The pressure at which the lattice parameter a of MgGa2SiO6 (P-6m2) reaches 3.1365 Å, within 0.0008 Å, is determined from PET-MAD-S 1.6 calculations performed with UPET. Runs could be performed at 0, 1.5, 3 and 4.5 GPa only.

A value of 3.1418 Å results from the initial calculation at 0 GPa. Because pressure usually shortens the lattice parameters and the current value was too high, 1.5 GPa was chosen for the next run, giving 3.1370 Å. This result is within the tolerance, so the search was concluded.